Pressure required for a target lattice parameter a in MgTiO3 (R-3c)

This section finds, by PBEsol calculations in Quantum ESPRESSO 7.5, the pressure at which the lattice parameter a of MgTiO3 (R-3c) comes within 0.0040 Å of 5.1570 Å. Calculations are available only at 0, 3, 6 and 12 GPa.

An initial calculation at 12 GPa gives 5.1046 Å.

It is known that pressure usually shortens the lattice parameters. As the value so far is too low, the search continued with 6 GPa. The result was 5.1376 Å.

The straight line through the previous two results meets the target at roughly 2.5 GPa, so the next run is at 3 GPa, the closest setting available. It gives 5.1557 Å.

This is within the tolerance of the target, and the search ends.